The aim is a lattice parameter a of 3.815 Å for Ca2Ni6P5 (I4/mmm), within 0.004 Å, and the setting to vary is the pressure. Each run is a PBEsol calculation in VASP. I can only run the calculation at 0, 2, 4 and 6 GPa, so I will restrict the search to these settings.

Starting at 0 GPa, I find 3.825 Å. I have a value that is too high. Because pressure usually shortens the lattice parameters, the next setting to try is 2 GPa, and it yields 3.807 Å. The target 3.815 Å lies between the results for 0 GPa and 2 GPa, which are neighbouring settings, but neither is close enough. The nearer of the two is 2 GPa, with 3.807 Å. A straight line between them would reach the target at about 1.1 GPa.